**Searching among crystals that contain arsenic for a target minimum direct gap**

Which of the 13 crystals that contain arsenic reaches a minimum direct gap of 0.77 eV, within 0.10 eV? The candidates are calculated in turn with G0W0@PBE, using VASP. Before the present calculations, all structures were relaxed with PBE. The candidates and their known mean atomic mass are as follows.

```json
[
  {"candidate": "Al4AsP3", "structure": "Amm2", "mean atomic mass (u)": 34.47},
  {"candidate": "Ga3As2P", "structure": "I-4m2", "mean atomic mass (u)": 65.00},
  {"candidate": "Ga5InAs3P3", "structure": "P3m1", "mean atomic mass (u)": 65.09},
  {"candidate": "BaCa2AsP", "structure": "P4mm", "mean atomic mass (u)": 64.68},
  {"candidate": "GaIn2AsP2", "structure": "P3m1", "mean atomic mass (u)": 72.71},
  {"candidate": "Al2AsP", "structure": "P-4m2", "mean atomic mass (u)": 39.96},
  {"candidate": "KHfAsCl2", "structure": "P-6m2", "mean atomic mass (u)": 72.68},
  {"candidate": "KTiAsCl2", "structure": "P-6m2", "mean atomic mass (u)": 46.56},
  {"candidate": "SrAs2O6", "structure": "P-31m", "mean atomic mass (u)": 37.05},
  {"candidate": "VBi2AsO8", "structure": "I-4", "mean atomic mass (u)": 55.98},
  {"candidate": "Ga5As2P3", "structure": "R3m", "mean atomic mass (u)": 59.14},
  {"candidate": "Al4SbAs3", "structure": "R3m", "mean atomic mass (u)": 56.81},
  {"candidate": "Ga3AlAs4", "structure": "P-4m2", "mean atomic mass (u)": 66.98}
]
```

For crystals that contain arsenic, earlier results indicate that a higher mean atomic mass mostly goes with a smaller minimum direct gap, and the choice of candidates is guided by this.

1. The first candidate is BaCa2AsP, and its minimum direct gap comes out as 2.62 eV.
2. The value is above the target, which points to a higher mean atomic mass. Accordingly, GaIn2AsP2 (mean atomic mass 72.71 u) is calculated and gives 0.80 eV.

Since this is within the tolerance, this crystal is the one that was looked for.